The question is which of the 13 nitrogen-doped crystals reaches a substitution energy of 3.244 eV within 0.200 eV. Each candidate gets its own calculation with MACE-MPA-0 in MACE 0.3.16. Earlier calculations provide the change in volume per atom of every candidate. The table shows them.

| candidate | crystal structure | defect | change in volume (%) |
|---|---|---|---|
| MgZnO2 | Pm | N-doped, cell of 32 atoms | 0.39 |
| AlMoB | Cmcm | N-doped, cell of 30 atoms | 1.08 |
| Sr2CuO4 | I4/mmm | N-doped, cell of 35 atoms | 0.51 |
| Lu2TaNbO8 | P2 | N-doped, cell of 24 atoms | 2.92 |
| ZrTa4C5 | I4/m | N-doped, cell of 30 atoms | -0.20 |
| TiSiO4 | Cmmm | N-doped, cell of 24 atoms | 1.04 |
| Cu3AsS4 | I-42m | N-doped, cell of 32 atoms | -3.48 |
| PdS | P4_2/m | N-doped, cell of 32 atoms | -2.61 |
| Ga7Sb3As4 | R3 | N-doped, cell of 28 atoms | -4.72 |
| PbTiO3 | Pmm2 | N-doped, +0.75% biaxial strain in the (100) plane, cell of 30 atoms | 0.62 |
| Ta3AlC2 | P6_3/mmc | N-doped, cell of 48 atoms | -0.06 |
| ZrSO | P2_13 | N-doped, cell of 24 atoms | -0.67 |
| Zn5CdO6 | P3m1 | N-doped, cell of 36 atoms | -0.26 |

Among nitrogen-doped crystals, those with a larger change in volume per atom mostly have a higher substitution energy. Earlier results show this. The search uses it.

1. The search starts with N-doped Sr2CuO4, whose substitution energy is 4.237 eV.
2. This is above the target. A candidate with a smaller change in volume per atom is needed, and N-doped Zn5CdO6 (-0.26 %) is chosen. It gives 3.932 eV.
3. Joining the last two results with a straight line gives a target change in volume per atom of about -2.00 %. Next is N-doped PdS, the closest left at -2.61 %. It gives 3.323 eV.

This crystal matches the target. The search ends after three runs.